The aim is to find the biaxial strain in the (001) plane that brings the density of Ta2AsP (Imm2) to 11.687 g/cm³, within 0.010 g/cm³. We answer this with PBE in VASP. The available settings are limited to -2.25, -1.5, -0.75 and 0 %.

The first run, at 0 %, gives 11.592 g/cm³. So far the result is too low. From physics, stretching a crystal usually lowers its density. This points to -0.75 %, and the run gives 11.681 g/cm³. This lies within the tolerance of the target, and the search ends here.